### Setting the transverse strain of Ti3VC2N2 (R-3m) by strain along [0001] under uniaxial stress

The goal is the strain along [0001] under uniaxial stress at which Ti3VC2N2 (R-3m) has a transverse strain of 0.38 %, to within 0.04 %. Each run uses PBE in VASP 6.6.1. Runs are possible only at -1.6, -0.8, +0.8 and +1.6 %.

At -0.8 %, the result is 0.19 %. Current value: too low. Because a crystal that is stretched in one direction usually shrinks across it, we move to -1.6 %. Result: 0.39 %. That is within the tolerance, so no further run is needed. Total: two runs. An interpolation between runs puts exactly 0.38 % at about -1.560 %.